**A screen of films that contain silicon by minimum direct gap**

This brief searches 10 films that contain silicon for one whose minimum direct gap is 3.71 eV, to within 0.10 eV. Each candidate is calculated in turn with PBE, using SIESTA.

The mean nearest-neighbour distance of each candidate is known from earlier calculations and is listed below.

\begin{tabular}{lrrr}
\hline
candidate & crystal structure & film & mean nearest-neighbour distance (Å) \\
\hline
La2Si3N4O3(100) & P-42\_1m & 7.8 Å & 1.77 \\
Si3N4(0001) & P6\_3/m & 5.8 Å & 1.68 \\
LaNbSi2O8(100) & I-4m2 & 3.4 Å & 1.75 \\
SnSiO4(100) & P-42\_1m & 8.9 Å & 1.82 \\
Si2GeSnC2(010) & Cm & 3.4 Å & 1.96 \\
In2Si2O7(110) & C2/m & 15.7 Å & 1.75 \\
SnGeSiC(11-20) & P3m1 & 3.7 Å & 2.03 \\
SiO2(0001) & P3\_221 & 10.9 Å & 1.62 \\
HfSiO4(10-10) & P6\_3mc & 5.1 Å & 1.71 \\
ZnSiP2(11-20) & R3m & 7.6 Å & 2.26 \\
\hline
\end{tabular}

Among films that contain silicon, a larger mean nearest-neighbour distance mostly goes with a smaller minimum direct gap, according to earlier results. The search uses this to choose the next candidate.

The search begins with Si3N4(0001). Its minimum direct gap is 2.11 eV. Too low. A smaller mean nearest-neighbour distance should help, so SiO2(0001) (1.62 Å) comes next and yields 3.77 eV. This crystal meets the target within the tolerance, which ends the search after two runs.